In this exercise, we search 13 bismuth-doped crystals for one with a change in volume per atom of 4.7 %, to within 0.1 %. Each candidate is calculated separately with PBE in the unnamed plane-wave code. The table below lists the distance to the site's neighbours for each candidate, taken from earlier calculations.

```
candidate  crystal structure                      defect  mean distance to neighbours (Å)
MgMnTe2                P-4m2  Bi-doped, cell of 32 atoms                            3.081
CdPbTe2                 R-3m  Bi-doped, cell of 28 atoms                            3.201
Si2Ge13Sn               P3m1  Bi-doped, cell of 48 atoms                            2.803
MnAl2O4               spinel  Bi-doped, cell of 56 atoms                            2.211
Y2Ge2O7                Fd-3m  Bi-doped, cell of 44 atoms                            2.199
Ta2Nb3C5                R-3m  Bi-doped, cell of 40 atoms                            2.366
Hf3TiN2                   Cc  Bi-doped, cell of 36 atoms                            2.605
TaMoCN                  P3m1  Bi-doped, cell of 32 atoms                            2.444
WSiC2                 P6_3mc  Bi-doped, cell of 32 atoms                            2.290
Zr7HfN8                 C2/m  Bi-doped, cell of 32 atoms                            2.415
Si3Ge3N8                  Cc  Bi-doped, cell of 28 atoms                            2.159
K2CdSiSe4                I-4  Bi-doped, cell of 32 atoms                            2.939
ZrCo6Ge6              P6/mmm  Bi-doped, cell of 39 atoms                            2.577
```

Earlier results for bismuth-doped crystals show that those with a larger distance to the site's neighbours mostly have a smaller change in volume per atom. We use this to guide the choice.

Starting with Bi-doped ZrCo6Ge6, we get a change in volume per atom of 2.4 %.

That is too low, so the next candidate should have a smaller distance to the site's neighbours: Bi-doped Si3Ge3N8, with 2.159 Å. It gives 4.7 %.

This is within the tolerance, so this crystal is the one we were looking for.